At what biaxial strain in the (010) plane does the minimum direct gap of MgAl2O4 (Imma) come to 4.23 eV, within 0.02 eV? This is answered by calculations with PBE, carried out in CP2K. Within this data set, results can only be looked up at -1.2, 0, +1.2 and +2.4 %.

Starting at +1.2 %, the calculation gives 4.38 eV. This is too high. With one run it is not yet clear which way to go, so a second run is made at -1.2 %. It gives 4.64 eV. From a straight line through the last two points, the target lies at about +2.6 %. The run at +2.4 %, which is closest to that, gives 4.23 eV. This meets the target of 4.23 eV within the tolerance. The search took three runs in total.